Selecting from crystals of four elements by volume per atom

Which of 12 crystals of four elements has a volume per atom of 13.04 Å³, within 0.50 Å³? We answer this one candidate at a time. Each calculation uses r2SCAN in the unnamed code.

For every candidate, the mean atomic mass is already known. It is listed below.

| candidate | structure | mean atomic mass (u) |
|---|---|---|
| Li2TaVO6 | R-3 | 34.18 |
| Y2ScAlN4 | Cm | 38.22 |
| Sc2GaIn2N5 | R-3m | 45.93 |
| Zn2Cd4PdPt | Pmm2 | 110.24 |
| NbVRu2N4 | Cm | 50.25 |
| Nb2Ge2SnC | I-4m2 | 76.97 |
| Al3NiRhRu | P4mm | 57.27 |
| PdPt3TeSe3 | Pm | 132.02 |
| SrCaZr2O6 | P4/mmm | 40.61 |
| NbAl2SbO8 | Cm | 33.05 |
| InAu2Sn2Pb | R3m | 158.90 |
| Hf2NiPtGe2 | P-4m2 | 126.00 |

Among crystals of four elements, a higher mean atomic mass mostly goes with a larger volume per atom. Earlier results show this. We use it to pick the next candidate.

We start with Li2TaVO6. The result is 9.82 Å³. The result lies below the target. So we move to a higher mean atomic mass. NbVRu2N4, with 50.25 u, gives 9.90 Å³. The value falls short of the target. We pick a higher mean atomic mass. Nb2Ge2SnC has 76.97 u and yields 20.48 Å³. Draw a straight line through the last two points. It meets the target near a mean atomic mass of 58.18 u. Al3NiRhRu is closest, at 57.27 u, and yields 12.78 Å³. This crystal is the one we were looking for. The search ends.